### The volume per atom of TiO2 (Fd-3m) as a function of biaxial strain in the (110) plane: locating a target value

We want to find the biaxial strain in the (110) plane at which TiO2 (Fd-3m) has a volume per atom of 23.828 Å³, to within 0.020 Å³. The calculations are done with PBEsol in VASP. Keep in mind that calculations are possible at -2.25, -1.5, -0.75 and 0 % and at no other settings.

We start at 0 % and obtain 24.205 Å³.

Known from physics: stretching a crystal usually gives it more volume. With the current value too high, the search moves to −0.75 % and obtains 24.087 Å³.

A straight line through the two latest points gives about −2.40 %. We run the nearest available setting, −2.25 %, and get 23.834 Å³.

Since this value is within the tolerance, we stop here, after three runs.